## Finding the strain along [100] under uniaxial stress at which Al2Ga3As5 (I-4m2) reaches a given density

At which strain along [100] under uniaxial stress does the density of Al2Ga3As5 (I-4m2) reach 4.561 g/cm³, within 0.004 g/cm³? GFN1-xTB calculations in tblite 0.8.0 answer this. Calculations are available only at the following settings: -1.5, 0, +1.5 and +3 %.

The run at 0 % comes first and gives 4.591 g/cm³. Because stretching a crystal usually lowers its density and the value so far is too high, +3 % is the setting to try next. It gives 4.538 g/cm³. Drawing a straight line through the last two results puts the target near +1.7 %. At +1.5 %, the nearest setting, the value is 4.563 g/cm³. The result meets the target of 4.561 g/cm³ within the tolerance, so no further run is needed. The search took three runs.

The runs described above are listed below in the order in which they were made.

| strain (%) | density (g/cm³) |
|---|---|
| 0 | 4.591 |
| 3 | 4.538 |
| 1.5 | 4.563 |